Finding a crystal with a set transverse speed of sound among crystals of four elements

Which of 10 crystals of four elements has a transverse speed of sound of 4.2 km/s, within 0.1 km/s? Candidates are calculated one at a time, using r2SCAN in the unnamed code. Known values of the mean nearest-neighbour distance, from earlier calculations, are as follows:

| candidate | mean nearest-neighbour distance (Å) |
|---|---|
| Si2Ge4SnPb (Cm) | 2.47 |
| GaCdBiTe (R3m) | 2.74 |
| Sc2AlGaO6 (R3) | 1.93 |
| Zn2SiGeAs4 (I-4) | 2.40 |
| Ga4GeSb2Se (I-42m) | 2.52 |
| TaWMoN3 (P3m1) | 2.18 |
| Sn3PbSe2S2 (P4/mmm) | 2.98 |
| LuNbSi2O8 (I-4m2) | 1.71 |
| ZnBeTeSe (P3m1) | 2.35 |
| Ta3Mo3C4N2 (P2) | 2.20 |

Among crystals of four elements, a larger mean nearest-neighbour distance mostly goes with a lower transverse speed of sound. Earlier results show this. The choice of candidate follows it.

The opening candidate, ZnBeTeSe, yields 2.6 km/s.

Too low. LuNbSi2O8, with a smaller mean nearest-neighbour distance of 1.71 Å, comes next. It yields 4.3 km/s.

This is the crystal that was looked for. The search took two runs.